### Screening of crystals that contain bromine for density

Calculations with PBE in VASP 6.6.1, made for one candidate at a time, are used to identify which of 14 crystals that contain bromine has a density of 4.320 g/cm³, within 0.400 g/cm³.

The table below gives the mean atomic mass of each candidate, which is available in advance.

```
candidate	structure	mean atomic mass (u)
Hf4Br	Cmmm	158.77
Ag2IBr	P4/mmm	105.64
SnBrCl3	cubic perovskite	60.99
ZrBr3	P-31m	82.73
Sn3Br	P4/mmm	109.01
HfBr	Fd-3m	129.20
Si5Br2	Pmmm	42.89
Si2Br	P3_121	45.36
Os3Br	Cu3Au type	162.65
Ca2Br3	R-3m	63.97
HfBiBr3	cubic perovskite	125.44
Li4BrF3	Pmm2	20.58
LaBr3	Cu3Au type	94.66
C3BrN	Pm-3m	25.99
```

For crystals that contain bromine, earlier results indicate that the density is mostly higher where the mean atomic mass is higher. This trend guides the choice.

1. As a starting point, Ag2IBr is calculated, giving a density of 6.460 g/cm³.
2. Too high a result leads to ZrBr3, a candidate with a lower mean atomic mass (82.73 u). The calculation gives 4.268 g/cm³.

That crystal meets the target of 4.320 g/cm³, and the search stops here.